This example shows how to search 11 sheets that contain sulfur for a minimum direct gap of 1.434 eV, to within 0.040 eV, by calculating the minimum direct gap of one candidate at a time with PBE+D3(BJ) in the unnamed plane-wave code. The table below lists the mean nearest-neighbour distance of each candidate, taken from earlier calculations.

```
candidate             form  mean nearest-neighbour distance (Å)
W2TeS3            2 layers                                 2.46
WSeS              5 layers                                 2.45
Pt4Se7S           2 layers                                 2.48
Sn3Se5S           4 layers                                 2.68
MoS2              5 layers                                 2.40
InBi2SbTe4S2  single layer                                 2.87
Mo3Se2S4      single layer                                 2.43
BiSbS2I2      single layer                                 2.76
Bi4Te3S3          2 layers                                 2.87
In2SeS            4 layers                                 2.60
HgSO4             2 layers                                 1.61
```

For sheets that contain sulfur, earlier results suggest that the minimum direct gap is mostly smaller where the mean nearest-neighbour distance is larger. This is our guide in choosing the next candidate.

The search starts with Pt4Se7S, for which we obtain 0.418 eV.

The result is below the target, so the next candidate should have a smaller mean nearest-neighbour distance. We choose MoS2, with 2.40 Å, and get 1.454 eV.

The result is near enough to 1.434 eV, and this crystal is the one we wanted.